Worked exercise: using PBEsol in VASP 6.6.1, determine the biaxial strain in the (010) plane for which the maximum zone-centre phonon frequency without LO shift of NiSi (Pmmn) equals 375.46 cm⁻¹ to within 2.00 cm⁻¹. The settings at which a run can be made are 0, +1.2, +2.4 and +3.6 %, and none besides.

The first run, at 0 %, gives 415.83 cm⁻¹.

The opening run, at an extreme setting, gave too high a value. That leaves settings on a single side. Next is +1.2 %, with a result of 399.73 cm⁻¹.

The last step went the right way but not far enough, so we go further, to +2.4 %. This gives 385.14 cm⁻¹.

Drawing a straight line through the two most recent results, we expect the target near +3.2 %. We therefore run at +3.6 %, the closest setting to hand, and obtain 374.80 cm⁻¹.

This meets the target of 375.46 cm⁻¹ within the tolerance, and the search ends after four runs.